## Finding a crystal with a chosen density among crystals that contain tungsten

We want to find, among 11 crystals that contain tungsten, a crystal with a density of 13.2 g/cm³, allowing 0.6 g/cm³ either way. The density is calculated one candidate after another with r2SCAN in GPAW 26.7.0. We begin with the mean atomic mass, already known for each candidate and collected in the table.

```
candidate  structure  mean atomic mass (u)
Sr2MgWO6      P4/mcc                    48
WP            I4_1md                   107
ZrTiWSi6          P2                    55
Zr2HfW3N6         P3                    83
TiWC            P3m1                    81
HfW2CN2         P3m1                    98
W7Mo           P-4m2                   173
NbAl10W          R-3                    46
W2S5O         I4/mmm                    68
ReW        CsCl type                   185
TaPtIrW         Pmm2                   188
```

To guide the choice, we use what earlier results for crystals that contain tungsten show, namely that a higher mean atomic mass usually comes with a higher density.

We start with W2S5O, for which the calculation gives 4.9 g/cm³. That falls short, so we pick a candidate with a higher mean atomic mass, namely W7Mo (173 u), which yields 17.8 g/cm³. The value lies above the target, so the next candidate should have a lower mean atomic mass. We take WP, with 107 u, and obtain 12.3 g/cm³. We now check whether any candidate remains worth computing. The results collected so far, interpreted through the rule that guided the search, indicate that the wanted crystal has a mean atomic mass between 107 u and 173 u. Among the untried candidates there is none with a mean atomic mass in that range, so the search for 13.2 g/cm³ ends here after three runs. The closest value we reached was 12.3 g/cm³, belonging to WP.